**Choosing the biaxial strain in the (001) plane for a set volume per atom in PdH (rock salt)**

Wanted is the biaxial strain in the (001) plane at which the volume per atom of PdH (rock salt) comes to 8.505 Å³, give or take 0.005 Å³. The answer comes from calculations with PBEsol in VASP. Runs are possible only at -0.8, 0, +0.8 and +1.6 %.

A first calculation at -0.8 % yields 8.409 Å³. So far the value is too low. It is known that stretching a crystal usually gives it more volume. This points to +0.8 % as the next setting. The result is 8.472 Å³. The linear estimate from the last two runs is about +1.64 %. The next run uses the nearest available setting, +1.6 %, and gives 8.506 Å³. This matches the target of 8.505 Å³ within the tolerance. The search stops here.